Here's the question: at which pressure does the band gap of La2Ti3Ag2O10 (I4/mmm) reach 1.02 eV, to within 0.01 eV? We answer it with LDA calculations in CP2K 2026.2. Our options for the calculation are 0, 2.5, 5, 7.5 and 10 GPa. Any answer has to be one of these.

The first run, at 10 GPa, gives 1.00 eV. Because the first run used an extreme setting and undershot, every remaining candidate lies on the same side. Next up is 7.5 GPa, and it comes out at 1.06 eV. That leaves us with no match. The neighbours 7.5 GPa and 10 GPa straddle 1.02 eV without either meeting the tolerance. Closest is 10 GPa, with 1.00 eV. If we just draw a straight line between their results, it reaches 1.02 eV around 9.2 GPa.